We're searching for the pressure that gives GaN (wurtzite) a Young's modulus of 282.9 GPa, plus or minus 0.5 GPa, by running PBEsol in VASP at several settings. The set of possible runs is limited to 0, 4, 8 and 12 GPa.

We start at 4 GPa and get 277.8 GPa. That's under the target, and a single run doesn't show the direction. So we try 12 GPa, and that gives 282.9 GPa. Since this is within the tolerance of the target value, there is no need for another run.